Finding a target band gap among crystals that contain silicon

Candidates come from a set of 8 crystals that contain silicon, and HSE06 calculations in the unnamed code give the band gap of each in turn until one reaches 3.74 eV, within 0.20 eV. A relaxation with PBEsol precedes these calculations and supplies the crystal structures. The following table gives the mean atomic mass of the candidates, known before the search.

```
candidate	structure	mean atomic mass (u)
SiO2	I4_1/amd	20
Co2SiGe	P2_1	55
Si7Sn	Cm	39
Li4MgZnSiGeO8	Pm	22
Si7Ge	Cm	34
Hf3SiN4	Pm-3m	77
TiSiO4	F-43m	23
Si5Ge3	P-43m	45
```

Earlier results for crystals that contain silicon show that those with a higher mean atomic mass mostly have a smaller band gap. This guides the choice of the next candidate.

1. We start with TiSiO4, which gives 5.88 eV.
2. To bring the result down toward the target, we choose a higher mean atomic mass: Si7Sn with 39 u, giving 0.79 eV.
3. From a straight line through the two latest points, the target lies at a mean atomic mass of about 30 u. Among the rest, Si7Ge with 34 u is closest. It returns 1.11 eV.

The search ends here without a match. The results so far and the search rule place the wanted crystal at mean atomic mass between 23 u and 34 u, but none of the untried candidates falls in that range. The closest result is that of TiSiO4, at 5.88 eV.